**Finding the strain along [11-20] under uniaxial stress at which GaInP2 (P3m1) reaches a wanted volume per atom**

For GaInP2 (P3m1), we ask which strain along [11-20] under uniaxial stress gives a volume per atom of 23.05 Å³, with a tolerance of 0.02 Å³, and answer it with PBEsol runs in Quantum ESPRESSO 7.5. Runs can be performed at 0, +1, +2 and +3 %, but not at any intermediate setting.

At 0 %, the first result is 22.72 Å³.
The result so far is too low. Since stretching a crystal usually gives it more volume, we move to +1 %, which gives 22.84 Å³.
Drawing a straight line through the latest two points puts the target near +2.7 %. At +3 %, the closest setting, the result is 23.05 Å³.
This matches the target of 23.05 Å³ within the tolerance, so the search ends.

The table below lists all runs described above, in the order in which they were made.

\begin{tabular}{lr}
\hline
strain (\%) & volume per atom (Å³) \\
\hline
0 & 22.72 \\
1 & 22.84 \\
3 & 23.05 \\
\hline
\end{tabular}